Selecting from crystals that contain tin by minimum direct gap

This search looks for a crystal with a minimum direct gap of 3.694 eV, within 0.100 eV, among 15 crystals that contain tin. The minimum direct gap is calculated with PBEsol in VASP 6.6.1, one candidate at a time.

Earlier calculations provide the starting data. The table lists the volume per atom for each candidate.

```json
[
  {"candidate": "La2TiSnO6", "structure": "R-3", "volume per atom (Å³)": 14.2},
  {"candidate": "K2Sn2O3", "structure": "I2_13", "volume per atom (Å³)": 20.5},
  {"candidate": "RbSn2Sb3O12", "structure": "R-3", "volume per atom (Å³)": 16.6},
  {"candidate": "InSnBr3", "structure": "Pnma", "volume per atom (Å³)": 31.6},
  {"candidate": "MgSnSe2", "structure": "R-3m", "volume per atom (Å³)": 23.6},
  {"candidate": "BaCaSnO4", "structure": "Cmc2_1", "volume per atom (Å³)": 15.0},
  {"candidate": "OsSnO", "structure": "Pmn2_1", "volume per atom (Å³)": 15.5},
  {"candidate": "Si3Sn3N8", "structure": "R3", "volume per atom (Å³)": 12.1},
  {"candidate": "SrHfTiSnO6", "structure": "F-43m", "volume per atom (Å³)": 12.7},
  {"candidate": "Zn4SiSn3P8", "structure": "C2", "volume per atom (Å³)": 21.4},
  {"candidate": "Al4SiSnO10", "structure": "Amm2", "volume per atom (Å³)": 10.2},
  {"candidate": "K2SnPbO4", "structure": "P-6m2", "volume per atom (Å³)": 19.9},
  {"candidate": "In2SiSnO7", "structure": "Cm", "volume per atom (Å³)": 13.3},
  {"candidate": "ZrSnPb2S6", "structure": "Cm", "volume per atom (Å³)": 26.6},
  {"candidate": "ZrSnO4", "structure": "P-4m2", "volume per atom (Å³)": 11.4}
]
```

Earlier results for crystals that contain tin show that those with a larger volume per atom mostly have a smaller minimum direct gap. This guides the choice of candidates. The first calculation is for ZrSnO4. The minimum direct gap is 1.965 eV. The result lies below the target. The search moves to a smaller volume per atom. The next candidate is Al4SiSnO10, with 10.2 Å³. It yields 3.691 eV. The target of 3.694 eV is met by this crystal. The search stops after two runs.